**How the share of N replaced by P is chosen to give GeN2 (Pa-3) a wanted mean nearest-neighbour distance**

The task is to find the share of N replaced by P at which GeN2 (Pa-3) has a mean nearest-neighbour distance of 1.913 Å, within 0.030 Å. For this, calculations are made with PBEsol in VASP. Runs are restricted to a fixed set of settings, namely 0, 25, 62.5, 87.5 and 100 %.

The search is started at 0 %, where 1.632 Å is obtained. A value that is too low was found at the first setting, which lies at the edge of the available range. All remaining candidates are on one side of it. 62.5 % is therefore chosen, and the result is 1.934 Å. The required accuracy has been reached, and the search is finished with two runs. For exactly 1.913 Å, a setting of about 58.2 % would be needed, if the runs are interpolated.